Tuning the volume per atom of Hf2TiCN2 (I4mm) through the biaxial strain in the (001) plane

The goal is to find the biaxial strain in the (001) plane at which the volume per atom of Hf2TiCN2 (I4mm) comes to 11.260 Å³, give or take 0.020 Å³. The tool for this is MACE-MPA-0, run in MACE. Runs were possible at a fixed set of values, namely -1, -0.5, 0, +0.5 and +1 %.

The first run, at −1 %, gives 11.109 Å³. The result is too low. Basic physics says that stretching a crystal usually gives it more volume. This makes −0.5 % the sensible next setting. It returns 11.189 Å³. Drawing a straight line through the last two results points to about −0.06 %. The closest setting we can use is 0 %. It gives 11.269 Å³. This result is close enough to the target of 11.260 Å³. The search is over after three runs.